We wanted to find the biaxial strain in its plane at which Sb2Te3 (single layer) had an ionisation energy of 4.678 eV, give or take 0.040 eV. For that we ran HSE06 in VASP. The geometries came from an earlier relaxation with PBEsol. Only the settings -3, -1.5, 0, +1.5 and +3 % are admissible for the calculations.

The first run, at 0 %, gave 5.173 eV. Since the result was too high and one run said nothing about the direction, the next run went at -1.5 %. It came out at 4.884 eV. From the last two runs, a linear estimate gave about -2.6 %. We could not run exactly there, so we took -3 % and got 4.652 eV. So we had hit the target within the tolerance and stopped.